## Finding the strain along [010] under uniaxial stress that gives AlGaAsP (Pmm2) the wanted minimum direct gap

This search concerns AlGaAsP (Pmm2). We want the strain along [010] under uniaxial stress at which its minimum direct gap is 1.11 eV, within 0.01 eV. All runs use PBEsol in VASP. Only the settings -2.4, -1.6, -0.8 and 0 % can be used for the runs.

First we calculate at -0.8 %. This gives 1.27 eV. Too high. With only one run, the direction is unknown. So we try -2.4 % next and get 1.11 eV. That meets the target of 1.11 eV. No more runs are needed.